Looking through crystals that contain nitrogen for a given density

Let's find which of 16 crystals that contain nitrogen reaches a density of 6.555 g/cm³, within 0.400 g/cm³. The density of each candidate comes from PBE in the unnamed code, one at a time. We start with the mean atomic mass, which is known for all of them.

| candidate | mean atomic mass (u) |
|---|---|
| Zr2Hf3N5 (R-3m) | 79 |
| Al3B3SbN5 (Amm2) | 25 |
| Ti5SnN6 (C2/m) | 37 |
| Nb3CrC2N2 (P-6m2) | 48 |
| Zr2N2O (P2_1/m) | 45 |
| Hf3RuN2 (Cc) | 111 |
| Ga4P3N (P-4m2) | 48 |
| Ti4MoCN4 (Imm2) | 36 |
| Ga5InN6 (P3m1) | 46 |
| Mg3Al2N4 (C2/c) | 20 |
| Sr6SeCN2 (P4/mmm) | 64 |
| InN (wurtzite) | 64 |
| YAl2InN4 (Cmmm) | 39 |
| TaMoN (P4/nmm) | 97 |
| AlN (wurtzite) | 20 |
| TiTaN2 (P4/mmm) | 64 |

For crystals that contain nitrogen, the mean atomic mass and the density have mostly risen together in earlier results: a higher mean atomic mass, a higher density. That tells us where to look next.

We start with Hf3RuN2, and its density comes out at 12.902 g/cm³.

The result is above the target, so we pick a crystal with a lower mean atomic mass, namely InN at 64 u, and get 6.657 g/cm³.

Since the result is within the tolerance of the target value, this is the crystal we wanted.